### Matching a wanted volume per atom across crystals of space group P4_2/nmc

Among 11 crystals of space group P4_2/nmc, we look for one with a volume per atom of 20.49 Å³, to within 0.60 Å³. Candidates are calculated one after another with MACE-MPA-0 in MACE. For all candidates, the mean atomic mass is known in advance:

```
candidate  mean atomic mass (u)
NaAlH4                        9
TiO2                         27
ZrSe2                        83
HfSe2                       112
NaClO4                       20
Li6ZnO4                      16
ZrS2                         52
GdCo4B4                      48
Cd3P2                        80
HfS2                         81
Li6HgO4                      28
```

The choice of candidate rests on a trend from earlier results for crystals of space group P4_2/nmc. Those with a higher mean atomic mass mostly show a larger volume per atom. The first candidate is TiO2, with a volume per atom of 10.47 Å³. The result is too low. With a higher mean atomic mass of 80 u, Cd3P2 is next and gives 24.61 Å³. The result is too high. With a lower mean atomic mass of 52 u, ZrS2 is next and gives 21.05 Å³. ZrS2 meets the target with 21.05 Å³.